Search over share of Cl replaced by Br for a target effective electron mass of Cs2TeCl6 (Fm-3m)

Calculations with r2SCAN in GPAW are used to find the share of Cl replaced by Br at which the effective electron mass of Cs2TeCl6 (Fm-3m) comes to 0.59 mₑ, within 0.01 mₑ. Relaxation of the crystal structures was carried out earlier with PBEsol. The choice of setting is confined to 0, 16.7, 50, 83.3 and 100 %, as runs cannot be performed anywhere else.

A first run was made at 83.3 %, giving 0.45 mₑ. As the value is too low and the direction could not yet be judged, a second run was carried out at 100 %. A value of 0.41 mₑ was obtained. The linear estimate based on the last two runs is about 25 %. Since 16.7 % is the nearest available setting, it was chosen, giving 0.59 mₑ. This agrees with the target of 0.59 mₑ within the tolerance. The search is therefore completed, after three runs.